Selection of a crystal from crystals of three elements by its maximum zone-centre phonon frequency without LO shift

A crystal with a maximum zone-centre phonon frequency without LO shift of 151 cm⁻¹, to within 10 cm⁻¹, is to be found among 10 crystals of three elements. Each candidate is calculated in turn with PET-OMat-S in UPET. The candidates are listed below together with their known mean atomic mass.

```
candidate  structure  mean atomic mass (u)
HfVSe4          Cmmm                    91
TaWS8           P422                    62
GaAuSe2        P-3m1                   106
IrRuSi4       P4/mmm                    68
Fe2Ni5Pt      P4/mmm                    75
NiAuSi4       P4/mmm                    61
KHgBr3           R3c                    96
CoPtSi2       Pmn2_1                    78
MnCd3O4        Pm-3m                    57
Al6AsP5         Pmm2                    33
```

The choice was guided by earlier results for crystals of three elements, in which the maximum zone-centre phonon frequency without LO shift is mostly lower where the mean atomic mass is higher.

The calculation for the first candidate, NiAuSi4, yields 326 cm⁻¹.

A crystal with a higher mean atomic mass is required, as the last value is too high. KHgBr3, whose mean atomic mass is 96 u, yields 145 cm⁻¹.

The target of 151 cm⁻¹ is matched within the tolerance by this crystal, and the search was closed after two runs.